Using VASP with PBEsol, we search for the biaxial strain in the (100) plane at which SiO2 (rutile) reaches a static permittivity of 11.12, within 0.04. Calculations are available only at the following settings: -2, -1, 0, +1 and +2 %.

We start at 0 % and obtain 10.60. The result is too low, but one run says nothing about the direction. A second run at -2 % gives 10.30. The last step went the wrong way, so the next run is at +1 %, on the other side. It gives 10.84. A straight line through the last two runs reaches the target at about +2.6 %. The nearest available setting is +2 %, which gives 11.14. This is within the tolerance of the target, so the search ends here.